**Locating a crystal with a set effective electron mass among crystals of three elements**

The effective electron mass of 11 crystals of three elements is calculated one candidate at a time, with AM05 in SIESTA 5.4.2, until one reaches 0.080 mₑ within 0.010 mₑ. Earlier calculations provide the minimum direct gap listed below for each candidate.

| candidate | minimum direct gap (eV) |
|---|---|
| InBN2 (P3m1) | 0.79 |
| SnSiO4 (Cmmm) | 1.60 |
| ScTaO4 (I-4m2) | 2.94 |
| Mg2SeS (P-4m2) | 2.90 |
| KSbS2 (C2/c) | 1.65 |
| Y3CCl5 (P-62m) | 0.91 |
| MgZnO2 (P4/mmm) | 2.80 |
| YAlN2 (P4/mmm) | 0.42 |
| MgPbS2 (P3m1) | 1.76 |
| Ga3AlN4 (P3m1) | 2.34 |
| NaAsF6 (Fm-3m) | 4.67 |

Among crystals of three elements, those with a larger minimum direct gap have mostly had a larger effective electron mass in earlier results, and the search uses this. The first candidate is SnSiO4, with an effective electron mass of 0.263 mₑ. Too high. Next is a crystal with a smaller minimum direct gap: InBN2, at 0.79 eV. It gives 0.169 mₑ. The value lies above the target, so YAlN2 is chosen for its smaller minimum direct gap, 0.42 eV. It yields 0.086 mₑ. The result is within the tolerance. This crystal is the one sought, found after three runs.